We searched for the biaxial strain in the (10-10) plane that gave FePd (R-3m) a volume per atom of 13.88 Å³, within 0.02 Å³. The calculations used PBE in Quantum ESPRESSO. We could run the calculations at -3, -2, -1 and 0 % and at no other settings.

A first run at −3 % came out at 13.62 Å³. So far the result was too low. It is known that stretching a crystal usually gives it more volume. That pointed to −1 % as the next setting. The run gave 13.88 Å³. This lay within the tolerance of the target, so we stopped.